# Screening crystals of space group I2_12_12_1 by mean nearest-neighbour distance

This search looks for a mean nearest-neighbour distance of 2.48 Å, within 0.02 Å, among 12 crystals of space group I2_12_12_1. Each candidate is calculated in turn with PET-OMat-S in UPET. The mean atomic mass is already known for every candidate, as listed below.

```
candidate  mean atomic mass (u)
SiGe                       50.4
SiGe2Sn                    73.0
AlGaAsP                    50.7
ZnCd2Se3                   87.9
AlBPN                      20.7
GaCuAsCl                   60.9
MgSnBiP                    95.7
GeSn                       95.7
GaBP2                      35.6
ZnAlPdPt5                 146.8
AlInAsP                    61.9
Si2GeC                     35.2
```

Earlier results for crystals of space group I2_12_12_1 show that a higher mean atomic mass mostly goes with a larger mean nearest-neighbour distance. This trend guides the choice of candidates.

Our first candidate, AlGaAsP, yields 2.42 Å. The value lies below the target, so we move to a higher mean atomic mass. GaCuAsCl has 60.9 u and gives 2.41 Å. GaCuAsCl departs from the expected trend. Its result lies further from the target. Other factors besides the mean atomic mass must matter. Since the value is below the target, we try SiGe2Sn, with a higher mean atomic mass of 73.0 u. This gives 2.51 Å. We draw a straight line through the last two results. It places the target near a mean atomic mass of 69.4 u. The nearest remaining candidate, AlInAsP at 61.9 u, gives 2.47 Å. It matches 2.48 Å within the tolerance. The search ends after four runs.